## Finding the biaxial strain in the (0001) plane at which Bi3Te2S (P-3m1) has the desired maximum zone-centre phonon frequency without LO shift

The task is to find the biaxial strain in the (0001) plane that gives Bi3Te2S (P-3m1) a maximum zone-centre phonon frequency without LO shift of 212 cm⁻¹ within 1 cm⁻¹. Each run is a PBE+D3(BJ) calculation in the unnamed code. The set of possible settings is fixed: -2.4, -1.6, -0.8 and 0 %.

I started at 0 %, which gives 208 cm⁻¹. The first result, taken at the outermost setting, was under the target. The search can only move one way from there, so -1.6 % followed, giving 217 cm⁻¹. The straight line through the two most recent points crosses the target at about -0.71 %. Running at -0.8 %, the nearest option, gives 212 cm⁻¹. With this result inside the tolerance, the search is complete after three runs.

All runs mentioned so far are collected below in the order they were run.

```
strain (%)  max. phonon at Γ, no LO shift (cm⁻¹)
0                                            208
-1.6                                         217
-0.8                                         212
```